**Which share of P replaced by As gives Au2P3 (C2/m) the lattice parameter a I wanted**

I wanted to find the share of P replaced by As at which Au2P3 (C2/m) has a lattice parameter a of 5.8266 Å, give or take 0.0010 Å, and used PBEsol in VASP to get there. Runs are only possible at 0, 5.56, 8.33 and 16.67 %, so I'll stick to those.

At 16.67 % the first calculation gives 5.8526 Å. With the first run placed at one end of the range of settings and its result too high, all remaining candidates lie on a single side. Among them, 5.56 % comes next, and it gives 5.8340 Å. Fitting a straight line to the last two points puts the target near 1.1 %, so I ran the closest available setting, 0 %, and got 5.8267 Å. This is close enough to 5.8266 Å, so no further runs were needed.